Finding the pressure that gives ZrTiGe2O6 (P4/mmm) a chosen change in volume per atom

The task was to set the pressure so that ZrTiGe2O6 (P4/mmm) had a change in volume per atom of -2.034 %, within 0.100 %. Calculations with LDA in CP2K answered it. We could run the calculations at 2, 4, 6 and 8 GPa and at no other settings.

At 8 GPa, the first run gave -3.762 %. The first run had used the setting at one end of the range. Its result was too low. Only settings on one side were left. The next was 4 GPa. It gave -1.976 %.

That met the tolerance. The search was over after two runs. An interpolation between the runs placed exactly -2.034 % at about 4.13 GPa.